**Which of the crystals of space group Cm that contain nitrogen has the wanted formation energy**

You want to know which of 12 crystals of space group Cm that contain nitrogen comes to a formation energy of −0.161 eV/atom, give or take 0.030 eV/atom. I work through them one at a time with rev-vdW-DF2 in Quantum ESPRESSO 7.5.

Here is the known mean atomic mass of every candidate.

| candidate | mean atomic mass (u) |
|---|---|
| ScBN2 | 21 |
| AlIn3B2N6 | 40 |
| GaB5P2N4 | 20 |
| Al3GaB2N6 | 21 |
| AlBSbN | 43 |
| GaB2PN2 | 25 |
| B3AsN2 | 23 |
| Al2B3PN4 | 17 |
| AlGa3Sb2N2 | 63 |
| Al3InB2N6 | 25 |
| InBN2 | 38 |
| AlB5P2N4 | 17 |

Earlier results for crystals of space group Cm that contain nitrogen show that those with a higher mean atomic mass mostly have a higher formation energy, and I use that to guide the choice. GaB5P2N4 goes first, at −0.345 eV/atom. Since the result lies below the target, I pick GaB2PN2, whose mean atomic mass is higher at 25 u. It gives −0.384 eV/atom. GaB2PN2 goes the wrong way, contrary to the rule of thumb. The mean atomic mass alone does not decide the result. Since the result lies below the target, I pick AlIn3B2N6, whose mean atomic mass is higher at 40 u. It gives −0.237 eV/atom. Going by a straight line through the last two results, the target lies near a mean atomic mass of 48 u. The closest remaining candidate is AlBSbN, at 43 u, which gives −0.169 eV/atom. This lies within the tolerance, so the search ends with this crystal after four runs.